## Which biaxial strain in the (0001) plane gives InAgO2 (R-3m) the wanted volume per atom

The task for InAgO2 (R-3m) is to find the biaxial strain in the (0001) plane that brings its volume per atom to 14.882 Å³, within 0.020 Å³, using SCAN calculations in VASP. Only -0.5, 0, +0.5 and +1 % are available as settings for the runs.

Starting point 0 % yields 14.662 Å³. With the value too low and the fact that stretching a crystal usually gives it more volume, +1 % is the next setting to run. It yields 14.869 Å³. Close enough to 14.882 Å³. Done after two runs.